The volume per atom of Hf2CuAuSi4 (P-4m2) is to reach 15.9 Å³, within 0.1 Å³, by choice of the biaxial strain in the (110) plane. Runs use PBEsol in VASP. No settings other than -0.8, 0, +0.8 and +1.6 % are available for runs.

The first run, at 0 %, gives 15.6 Å³.

So far the result is too low, and because stretching a crystal usually gives it more volume, the search moves to +0.8 %: 15.7 Å³.

The change was in the right direction but insufficient, so +1.6 % is next: 15.9 Å³.

This is within the tolerance. The search is complete after three runs.

The following table collects the runs in the sequence in which they were performed.

```json
[
  {"strain (%)": 0, "volume per atom (Å³)": 15.6},
  {"strain (%)": 0.8, "volume per atom (Å³)": 15.7},
  {"strain (%)": 1.6, "volume per atom (Å³)": 15.9}
]
```